We look for a crystal among 13 films that contain cadmium with a band gap of 0.932 eV, to within 0.070 eV. Each run covers one candidate, with PBE in VASP. The table lists the mean nearest-neighbour distance of each candidate as obtained in earlier calculations.

| candidate | crystal structure | film | mean nearest-neighbour distance (Å) |
|---|---|---|---|
| Mg3Cd(0001) | P6_3/mmc | 10.1 Å | 3.144 |
| CdF2(111) | fluorite | 15.9 Å | 2.379 |
| LiCdAs(110) | half-Heusler | 6.7 Å | 2.689 |
| Zn4CdTe2S3(11-20) | R3m | 8.3 Å | 2.391 |
| CdPbTeSe(11-20) | R3m | 8.7 Å | 2.703 |
| CdSe(110) | zinc blende | 6.6 Å | 2.635 |
| CdPbTe2(100) | Pmn2_1 | 4.6 Å | 2.988 |
| InCd3(10-10) | R-3m | 3.9 Å | 3.063 |
| Cd2HgSeS2(11-20) | P3m1 | 8.6 Å | 2.535 |
| MgCdS2(11-20) | R-3m | 7.6 Å | 2.493 |
| CdAu3(111) | Cu3Au type | 7.3 Å | 2.969 |
| Zn4CdSe4S(100) | Imm2 | 8.2 Å | 2.409 |
| Li2MgCd(110) | Heusler | 4.7 Å | 2.953 |

Among films that contain cadmium, a larger mean nearest-neighbour distance has mostly gone with a smaller band gap in earlier results, and the choice follows this.

We start with Mg3Cd(0001). Its band gap comes out as 0.000 eV.

The result is below the target, so the next candidate has a smaller mean nearest-neighbour distance. Li2MgCd(110), at 2.953 Å, gives 0.000 eV.

Since the value is too low, we pick LiCdAs(110), whose mean nearest-neighbour distance is smaller at 2.689 Å. The result is 0.545 eV.

A straight line through the last two results meets the target at a mean nearest-neighbour distance of about 2.502 Å, so we calculate MgCdS2(11-20), the nearest remaining at 2.493 Å, and get 0.927 eV.

This crystal is therefore the one looked for. Search complete after four runs.